Sought here is the strain along [110] under uniaxial stress that gives NaLaTi2O6 (P4/mmm) a transverse strain of 0.458 % within 0.040 %. The values come from PBEsol in VASP. Sampling is restricted to -1.6, -0.8, +0.8 and +1.6 %, with nothing in between.

The search begins at -0.8 %, with a result of 0.217 %. So far the result is too low. Because a crystal that is stretched in one direction usually shrinks across it, the search turns to -1.6 %. The run there gives 0.444 %. The target of 0.458 % is met within the tolerance, and the search is complete after two runs.